Target: minimum direct gap = 0.42 eV ± 0.10 eV. Candidates: 9 crystals of four elements. Method: LDA in SIESTA 5.4.2, one candidate per run. For each candidate, the volume per atom is available from earlier calculations. The values are these:

| candidate | volume per atom (Å³) |
|---|---|
| AlGaSbP (Pmm2) | 24.0 |
| SrCaTi2O6 (Amm2) | 11.3 |
| YSc2GaN4 (P1) | 11.5 |
| Ga4SbAsP2 (Cm) | 22.4 |
| Cs2Pb2Br3Cl3 (Cm) | 36.5 |
| Zn2Al3InO8 (R-3m) | 10.0 |
| Nb2SbAsO8 (P1) | 12.4 |
| Cd5TeSe2S2 (Imm2) | 27.3 |
| Sr2HfSnO6 (P4/mmm) | 13.3 |

Earlier results for crystals of four elements show that those with a larger volume per atom mostly have a smaller minimum direct gap. This guides the choice of the next candidate.

Run 1: Nb2SbAsO8, 1.85 eV. The value is above the target, which calls for a larger volume per atom. AlGaSbP, at 24.0 Å³, gives 0.40 eV. This is the crystal sought. The search is complete after two runs.